In this exercise we ask at which biaxial strain in the (0001) plane the band gap of Ba2LaSbO6 (R-3) reaches 4.022 eV, within 0.006 eV. We answer the question with PBEsol calculations in SIESTA. You are limited to the settings -1.5, -1, -0.5 and 0 %, and no runs can be made at values in between.

Our first run is at 0 %, and it comes out at 3.896 eV. Run one took an extreme setting and fell short. Settings on one side are all that is left. Trying -1 % gives 3.982 eV. A straight line through the last two runs reaches the target at about -1.47 %. The nearest available setting is -1.5 %, and it gives 4.023 eV. This meets the target of 4.022 eV within the tolerance, and the search is complete.